A wanted minimum direct gap among crystals that contain indium

I look for a minimum direct gap of 2.674 eV, within 0.060 eV, among 12 crystals that contain indium. Each candidate is calculated separately with HSE06@PBE in GPAW 26.7.0. Structural relaxation was done separately, with r2SCAN.

The mean atomic mass of each candidate is already known:

<table>
<tr><th>candidate</th><th>structure</th><th>mean atomic mass (u)</th></tr>
<tr><td>In4Te5O</td><td>Cm</td><td>111.3</td></tr>
<tr><td>AlIn2As3</td><td>Imm2</td><td>80.2</td></tr>
<tr><td>Al2InAs2P</td><td>I-4m2</td><td>58.3</td></tr>
<tr><td>InAgO2</td><td>R-3m</td><td>63.7</td></tr>
<tr><td>Al2Ga3InN6</td><td>Pm</td><td>38.5</td></tr>
<tr><td>Al3InS6</td><td>Cm</td><td>38.8</td></tr>
<tr><td>Sr2TaInO6</td><td>P2_1/c</td><td>56.7</td></tr>
<tr><td>Al3InSe6</td><td>Cm</td><td>67.0</td></tr>
<tr><td>In2TeO</td><td>Ima2</td><td>93.3</td></tr>
<tr><td>Al2InN3</td><td>Cmc2_1</td><td>35.1</td></tr>
<tr><td>In2HgTe4</td><td>I-4</td><td>134.4</td></tr>
<tr><td>In6Br5Cl</td><td>C2/m</td><td>93.7</td></tr>
</table>

For crystals that contain indium, I know from earlier results that the minimum direct gap is mostly smaller when the mean atomic mass is higher. I pick candidates accordingly. The first calculation, for Al3InS6, gives 2.424 eV. Below target. The next choice is Al2InN3, with a lower mean atomic mass of 35.1 u, giving 2.664 eV. This crystal fits, which ends the search.